Biaxial strain in the (0001) plane needed for a given volume per atom of Lu4Ti3O12 (R-3)

The question is at which biaxial strain in the (0001) plane the volume per atom of Lu4Ti3O12 (R-3) reaches 10.80 Å³, within 0.01 Å³. Calculations with SevenNet-0+D3(BJ) in SevenNet 0.13.0 answer it. Runs are available only at -3, -2, -1 and 0 %.

Starting at 0 %, the calculation gives 10.94 Å³. The last result was too high. The next setting was chosen on the side indicated by a known effect. That effect is that stretching a crystal usually gives it more volume. With -2 %, the value is 10.84 Å³. A straight line through the last two results meets the target near -2.8 %. The run at -3 % gives 10.80 Å³. With 10.80 Å³ at -3 %, the search ends. It needed three runs.